The band gap of K2Zn3TeN2 (P6/mmm) as a function of pressure

I now ask what pressure brings the band gap of K2Zn3TeN2 (P6/mmm) to 1.02 eV, allowing a tolerance of 0.01 eV. To find out, I carried out a series of PBE calculations in GPAW 26.7.0. The atomic positions and cell shapes are those obtained by an earlier relaxation with LDA. Calculations are available only at the following settings: 0, 0.5, 1 and 1.5 GPa.

A first calculation at 0 GPa yields 0.96 eV.

I began at one end of the range of settings, and the result there was too low. All remaining candidates lie on the opposite side, so the second run uses 1 GPa. It gives 1.02 eV.

This lies within the tolerance of the target, so I end the search here, after two runs.